To find a crystal among 11 crystals that contain sulfur with an electronic permittivity of 5.38 (within 0.20), candidates were calculated one after another at the PBEsol level using VASP 6.6.1. From earlier calculations, the band gap is available for all candidates. These values are listed below.

| candidate | band gap (eV) |
|---|---|
| Hf2SN2 (P6_3/mmc) | 0.80 |
| BeCu2SiSeS3 (Cm) | 1.20 |
| NaInS2 (R-3m) | 1.79 |
| MgCd2S3 (Imm2) | 1.68 |
| KYSO (P2/m) | 2.13 |
| CsS3Cl (R3m) | 1.74 |
| GaAuS2 (R-3m) | 0.53 |
| Na4SeS (P4/mmm) | 2.16 |
| LiNbAg2S4 (P-42m) | 1.48 |
| CaMg2CdS4 (Cm) | 2.46 |
| Na2SO4 (Fddd) | 5.09 |

In earlier results for crystals that contain sulfur, crystals with a larger band gap mostly had a lower electronic permittivity, which guides the selection here.

1. A first calculation for GaAuS2 gives 9.49.
2. The value lies above the target, and the next candidate, CaMg2CdS4, has a larger band gap of 2.46 eV. It yields 4.49.
3. On a linear estimate from the two most recent results, the target corresponds to a band gap near 2.12 eV. The closest remaining candidate is KYSO, at 2.13 eV. Its result is 4.34.
4. This result for KYSO goes against the rule of thumb, moving away from the target, and so the band gap cannot be all that matters. With the result below the target, we turned to MgCd2S3, whose band gap of 1.68 eV is smaller, and found 5.40.

As this value agrees with 5.38 within the tolerance, this is the crystal sought, and the search ends here.